The mean nearest-neighbour distance of Si3C5 (single layer) should come to 1.580 Å, within 0.001 Å. The biaxial strain in its plane that achieves this is sought with PBE in GPAW. The available settings are -1.6, -0.8, 0, +0.8 and +1.6 %, and nothing in between can be run.

Starting at 0 % yields 1.592 Å. The value so far is too high. Since stretching a crystal usually moves its atoms apart, the next setting is −0.8 %. It gives 1.586 Å. By a linear estimate, the target lies near −1.60 %. The next run uses the nearest setting, −1.6 %, and returns 1.580 Å. Close enough to 1.580 Å. The search stops after three runs.